**Finding a crystal with a chosen minimum direct gap among crystals of space group P-4m2**

This search goes through 14 crystals of space group P-4m2 to find one with a minimum direct gap of 2.508 eV within 0.090 eV. The calculations use PBE in ABINIT 10.8.3, one crystal at a time. Previous calculations have established the volume per atom of each candidate. These values are collected here.

| candidate | volume per atom (Å³) |
|---|---|
| ScZnInC2 | 15.7 |
| GaAlN2 | 11.2 |
| Hf3SnO8 | 11.4 |
| Zr3HfO8 | 11.5 |
| Zr3HfSe8 | 24.2 |
| Al3GaSb2P2 | 25.1 |
| ZnCdTe2 | 32.8 |
| AlInAs2 | 26.3 |
| ZnPbS2 | 27.2 |
| InAlN2 | 13.1 |
| HfTiO4 | 10.7 |
| GaAlAs2 | 23.6 |
| ZrHfS4 | 20.7 |
| AlBAs2 | 18.5 |

The choice of candidates is guided by earlier results for crystals of space group P-4m2, in which a larger volume per atom mostly came with a smaller minimum direct gap.

The search begins with Al3GaSb2P2. Its calculated minimum direct gap is 0.798 eV. That is below the target, so we choose InAlN2, whose volume per atom of 13.1 Å³ is smaller. It gives 1.056 eV. Since the value is too low, the next candidate is HfTiO4, with a smaller volume per atom of 10.7 Å³. Its result is 2.485 eV. This crystal is the one sought, and the search ends with three runs in total.